# Tuning the volume per atom of BAs (zinc blende) by varying the strain along [110] under uniaxial stress

The aim was a volume per atom of 13.54 Å³ for BAs (zinc blende), within 0.01 Å³, by varying the strain along [110] under uniaxial stress. Calculations used PET-MAD-S 1.6 in UPET. Only -2.25, -1.5, -0.75 and 0 % are available as settings for the runs.

The run at -2.25 % gives 13.46 Å³. The current result is too low. Because stretching a crystal usually gives it more volume, the search moved to -1.5 %, which gave 13.54 Å³. The target was 13.54 Å³, and this result is within the tolerance. The search ended after two runs.